Among 12 crystals of space group I-4m2, I looked for one with an isotopically pure lattice thermal conductivity at 300 K of 10.8 W/(m K) to within 1.0 W/(m K). The calculations were done with PBEsol in VASP, one candidate at a time.

For every candidate the mean atomic mass is already available, as shown in the following table.

```
candidate    mean atomic mass (u)
Al2GaAs2P                   50.75
Ga2InAsP2                   65.19
Al2InSb2As                  81.20
AlIn2As3                    80.23
Al2InSbAs2                  73.40
AlGa2In2Sb5                100.49
Hg3TeS2                    132.25
B3SbP2                      36.02
In3SbP2                     88.03
ZnCd2Se3                    87.85
Cd2HgSeS2                   94.75
ZrHfSi2O8                   37.82
```

In earlier results for crystals of space group I-4m2, the ones with a higher mean atomic mass were mostly the ones whose isotopically pure lattice thermal conductivity at 300 K was lower, and that guided the order of the search.

1. Starting with ZnCd2Se3, the result was 5.7 W/(m K).
2. Too low, so the search moved to a lower mean atomic mass. The next candidate, Al2InSb2As with 81.20 u, gave 10.5 W/(m K).

With 10.5 W/(m K), Al2InSb2As meets the target of 10.8 W/(m K). In all, this took two runs.